At which share of Ta replaced by Nb does the band gap of Ta2O5 (Pbam) reach 3.30 eV, within 0.02 eV? We answer this with r2SCAN calculations in VASP 6.6.1. Runs can be performed at 0, 25, 50, 75 and 100 %, but not at any intermediate setting.

We start at 0 %, which gives 3.47 eV. A value that is too high at an end setting leaves only one direction open. Moving that way, we try 50 % next and find 3.19 eV. Fitting a straight line to the last two runs gives about 30 %. Running at 25 %, the nearest setting, yields 3.30 eV. This is within the tolerance, so the search ends here after three runs.

For reference, all of these runs are collected below in the order they were carried out.

| share replaced (%) | band gap (eV) |
|---|---|
| 0 | 3.47 |
| 50 | 3.19 |
| 25 | 3.30 |